# Finding the share of S replaced by Te that gives PbS (rock salt) the wanted transverse speed of sound

To find at which share of S replaced by Te the transverse speed of sound of PbS (rock salt) comes to 1.613 km/s, within 0.002 km/s, we ran calculations with MACE-MPA-0 in MACE. The available settings are limited to 0, 25, 50, 75 and 100 %, and no runs are possible between or beyond them.

At 0 %, the first calculation gives 1.861 km/s.

The starting setting sat at the edge of what is available, and the value it produced is too high. That leaves only settings on one side. Running 25 % next gives 1.740 km/s.

A straight line through the last two runs reaches the target at about 51 %. The nearest available setting is 50 %, which gives 1.671 km/s.

Drawing a straight line through the last two results gives about 71 % for the target. The closest setting that can be run is 75 %. It gives 1.614 km/s.

The value falls within the tolerance of the target, which completes the search in four runs.